## Setting the minimum direct gap of Si2GeO6 (C222) through control of biaxial strain in the (100) plane

This section determines the biaxial strain in the (100) plane at which the minimum direct gap of Si2GeO6 (C222) reaches 4.570 eV, within 0.020 eV. The answer is obtained from PBEsol calculations in GPAW. The available runs are restricted to the settings -1.2, 0, +1.2 and +2.4 %.

The initial run is made at +2.4 % and gives 4.166 eV.

Because the initial run was made at the extreme setting and its value was too low, the search could continue in one direction only. At +1.2 % the value is 4.328 eV.

The direction of the last step was correct, but the target was not reached. Continuing to -1.2 % gives 4.567 eV.

This lies within the tolerance, and the search is complete after three runs.

The runs described above are listed below in the order in which they were performed.

| strain (%) | minimum direct gap (eV) |
|---|---|
| 2.4 | 4.166 |
| 1.2 | 4.328 |
| -1.2 | 4.567 |